Control of band gap in BeO (wurtzite) by strain along [11-20] under uniaxial stress

This memo describes a search for the strain along [11-20] under uniaxial stress at which BeO (wurtzite) has a band gap of 8.37 eV, with a tolerance of 0.02 eV. The calculations use r2SCAN in Quantum ESPRESSO. The geometries were taken from an earlier relaxation with PBEsol. Calculations are available only at the following settings: 0, +1, +2 and +3 %.

The search begins at 0 %, which gives 8.40 eV. The first run used the setting at one end of the available range, and its result was too high. Only settings on one side therefore remain, and the next run uses +1 %. It gives 8.32 eV. Although the results for 0 % and +1 % enclose the target of 8.37 eV, neither lies within the tolerance, and no setting between them is available. The closest result is 8.40 eV, obtained with 0 %. A linear estimate puts the required setting at about +0.4 %.